Which of 12 crystals of space group Cm has a band gap of 0.418 eV, within 0.050 eV? To answer this, the band gap was calculated for one candidate at a time with rev-vdW-DF2 in VASP. The geometries used here come from an earlier relaxation with PBEsol. Below, the candidates are listed together with their mean atomic mass, which is known beforehand.

\begin{tabular}{lr}
\hline
candidate & mean atomic mass (u) \\
\hline
ZrSiGeN4 & 35.4 \\
AlGaS3 & 38.6 \\
InSbTe3 & 123.9 \\
AlGaSeS2 & 48.0 \\
HfSiGeN4 & 47.9 \\
Y2ScGaN4 & 43.6 \\
Li2Mn3Te4 & 76.6 \\
AlIn5N6 & 57.1 \\
Al2AsP & 40.0 \\
Ga6Bi5Sb & 132.1 \\
AlGaSe3 & 66.7 \\
AlGa & 48.4 \\
\hline
\end{tabular}

For crystals of space group Cm, earlier results indicate that the band gap is mostly smaller where the mean atomic mass is higher. This relation was used to choose candidates.

Calculation starts with AlIn5N6, which gives 0.199 eV.

Since the value falls short, a candidate with a lower mean atomic mass comes next. That is Y2ScGaN4 (43.6 u), which gives 0.763 eV.

A linear estimate from the last two results places the target near a mean atomic mass of 51.9 u, so AlGa, at 48.4 u the closest among those left, is calculated next. It yields 0.000 eV.

Since the value is below the target, the next choice is HfSiGeN4, whose mean atomic mass is lower at 47.9 u. The result is 0.414 eV.

This crystal is therefore the one sought, and the search ends here.